This search looks for a crystal with a Debye temperature of 192.04 K, within 5.00 K, among 14 crystals that contain tellurium. Each candidate is calculated separately with PBEsol as implemented in the unnamed plane-wave code.

The volume per atom of each candidate is known from earlier calculations and is listed below.

| candidate | volume per atom (Å³) |
|---|---|
| Ga3InTe2S4 (Cm) | 26.66 |
| Cu2GeTeS2 (Imm2) | 20.35 |
| Hg2TeS (P-4m2) | 29.74 |
| Mg2SnTe3 (Immm) | 27.76 |
| Mg3Te2Se (Immm) | 23.90 |
| AlGa2Cd3Bi3Te3 (Cm) | 32.92 |
| Mg4Zn2Te3S3 (Cm) | 26.10 |
| Zn2Cd2TeS3 (P3m1) | 23.91 |
| ZnHgTeSe (P3m1) | 28.24 |
| BeCu2GeTeSe3 (P1) | 21.09 |
| Th4As3PTe4 (I-42m) | 26.16 |
| Zn2Cd2Te3Se (C2) | 29.32 |
| GaInTe5 (I-4) | 31.69 |
| MgGa2Te3Se (P1) | 29.82 |

Earlier results for crystals that contain tellurium show that those with a larger volume per atom mostly have a lower Debye temperature. This guides the choice of candidates.

Mg4Zn2Te3S3 is calculated first. Its Debye temperature is 239.08 K. The result is too high. The next candidate therefore has a larger volume per atom: Zn2Cd2Te3Se, at 29.32 Å³, which gives 196.13 K. This lies within the tolerance, which identifies this crystal as the one sought.